We want to find, among 13 crystals that contain chlorine, a crystal with a band gap of 5.5 eV, allowing 0.2 eV either way. The band gap is calculated for one candidate after another with LDA in GPAW 26.7.0. The geometry of each crystal comes from an earlier relaxation with PBEsol, a separate method. Each candidate's mean atomic mass is known in advance and appears in the table.

```
candidate,structure,mean atomic mass (u)
Na6ICl5,Cmmm,36.84
PbSbClO2,Cmcm,79.28
Cs4TiGeCl12,R-3m,59.86
Mg2NCl,R-3m,24.52
CsRbSCl6,P4/nmm,51.46
Y2PCl3,P4/mmm,52.52
PbCl2,Pnma,92.70
Li5PS4Cl2,Amm2,22.07
Na4TlBrCl4,R-3m,51.80
KClO3,P2_1/m,24.51
Ca2AsCl,P3m1,47.63
SnSbClO2,Cmcm,61.58
LiClO4,P4_2/nmc,17.73
```

Among crystals that contain chlorine, earlier results show that the band gap is mostly smaller when the mean atomic mass is higher. This guides our choice of candidate. First up is SnSbClO2, for which we obtain 1.4 eV. The result is below the target. Following the rule of thumb, we move to a lower mean atomic mass and choose LiClO4 (17.73 u), which gives 5.4 eV. This crystal matches the target closely enough, and the search is complete.